### Tuning the lattice parameter a of InSe (rock salt) by share of In replaced by Al

This section asks which share of In replaced by Al gives InSe (rock salt) a lattice parameter a of 5.741 Å, within 0.020 Å, and answers it with AM05 calculations in VASP 6.6.1. Calculations can be done at 0, 25, 50, 75 and 100 % and at no other setting.

The first run, at 100 %, gives 5.401 Å. A value that is too low at the outermost setting leaves a single direction open. The search therefore continues with 75 % and obtains 5.524 Å. A linear estimate from the last two runs puts the target at about 31 %. The nearest available setting, 25 %, gives 5.740 Å. This is within the tolerance, and the search ends.